For Cd5Te4Se (I-4), the task is to locate the share of Cd replaced by Hg that gives a density of 7.266 g/cm³, with a tolerance of 0.080 g/cm³. The runs are done with PBEsol in VASP 6.6.1. It is worth keeping in mind that the runs are limited to a fixed set of settings, namely 0, 20, 60, 80 and 100 %.

The search begins at 20 %, where the value is 6.232 g/cm³. The result is too low, but from one point we cannot yet see the direction. A second run at 60 % gives 7.080 g/cm³.

We continue in the same direction to 100 %, since the last step did not go far enough, and obtain 7.915 g/cm³. With the target between the values at 60 % and 100 %, the next setting is 80 %, between the two, and the result is 7.498 g/cm³. Since 60 % and 80 % are adjacent settings and the target of 7.266 g/cm³ lies between their results, the search cannot be refined any further. Neither result is within the tolerance. We report 60 % as the closer one, with 7.080 g/cm³. Drawing a straight line between the two results, the target would be reached at about 69 %.